### Screening crystals that contain indium by shear modulus

Using CP2K 2026.2 at the optB88-vdW level, we looked for a crystal among 14 crystals that contain indium whose shear modulus is 36.68 GPa, within 2.00 GPa, one calculation at a time. Earlier calculations give the volume per atom of each candidate:

```
candidate         volume per atom (Å³)
In2SbAs (R3m)                    33.50
InNi (CsCl type)                 15.83
InBSb2 (R3m)                     27.54
InSnPBr (R3m)                    28.37
InAgO2 (R-3m)                    15.45
InN (rock salt)                  13.28
AlInAsP (P3m1)                   25.00
InSe (P-6m2)                     30.82
InSe (P6_3/mmc)                  31.01
AlInSbAs (P3m1)                  30.03
AlGaInSb3 (P3m1)                 32.61
GaInSe2 (R3m)                    28.16
ScInN2 (P3m1)                    15.30
YAlInN3 (P3m1)                   12.20
```

The choice is guided by earlier results for crystals that contain indium: in these, a larger volume per atom usually comes with a lower shear modulus.

We began with AlGaInSb3, which gives 23.80 GPa. The value is too low, so the next candidate, InSnPBr, has a smaller volume per atom (28.37 Å³). It yields 12.47 GPa. The result for InSnPBr moved away from the target, against the rule of thumb, so the volume per atom is not all that counts. The search continues. Since the value falls short, we chose InNi, with a smaller volume per atom of 15.83 Å³, and obtained 35.92 GPa. So this is the one, and the search is complete after three runs.